Matching a target substitution energy within manganese-doped crystals

One at a time, candidates from 12 manganese-doped crystals are calculated with PBE in GPAW, until one shows a substitution energy of 1.60 eV within 0.10 eV. The following values of distance to the site's neighbours come from earlier calculations on the candidates.

<table>
<tr><th>candidate</th><th>crystal structure</th><th>defect</th><th>mean distance to neighbours (Å)</th></tr>
<tr><td>ZrTa4C5</td><td>R-3m</td><td>Mn-doped, cell of 40 atoms</td><td>2.23</td></tr>
<tr><td>Cd3SeS2</td><td>P3m1</td><td>Mn-doped, cell of 36 atoms</td><td>2.52</td></tr>
<tr><td>MgFeB4</td><td>P6/mmm</td><td>Mn-doped, cell of 24 atoms</td><td>2.42</td></tr>
<tr><td>GaInCu2S4</td><td>I-4</td><td>Mn-doped, cell of 32 atoms</td><td>2.38</td></tr>
<tr><td>HfC</td><td>rock salt</td><td>Mn-doped, cell of 32 atoms</td><td>2.27</td></tr>
<tr><td>Ge5Sn</td><td>P3m1</td><td>Mn-doped, cell of 24 atoms</td><td>2.45</td></tr>
<tr><td>CoSi2</td><td>fluorite</td><td>Mn-doped, cell of 24 atoms</td><td>2.36</td></tr>
<tr><td>SiGe</td><td>P-6m2</td><td>Mn-doped, cell of 36 atoms</td><td>2.42</td></tr>
<tr><td>VB2</td><td>P6/mmm</td><td>Mn-doped, cell of 24 atoms</td><td>2.30</td></tr>
<tr><td>ZnCd2S3</td><td>P3m1</td><td>Mn-doped, cell of 24 atoms</td><td>2.45</td></tr>
<tr><td>YGa5Co</td><td>P4/mmm</td><td>Mn-doped, cell of 28 atoms</td><td>2.49</td></tr>
<tr><td>MoSiGe</td><td>I4mm</td><td>Mn-doped, cell of 27 atoms</td><td>2.65</td></tr>
</table>

For manganese-doped crystals, earlier results suggest that the substitution energy is mostly lower where the distance to the site's neighbours is larger. The choice of candidates follows this trend.

The first candidate is Mn-doped YGa5Co, with a substitution energy of 0.68 eV. The result is below the target. The next candidate, Mn-doped VB2, has a smaller distance to the site's neighbours of 2.30 Å and gives 1.71 eV. A straight line through the last two results puts the target at a distance to the site's neighbours of about 2.32 Å. Among the crystals left, Mn-doped CoSi2 comes nearest, at 2.36 Å, and gives 1.28 eV. The search ended without a match. Judging by the results so far and the rule that guided the search, the wanted crystal should have a distance to the site's neighbours between 2.30 Å and 2.36 Å, but none of the untried candidates falls in that range. The closest result was that of Mn-doped VB2, at 1.71 eV.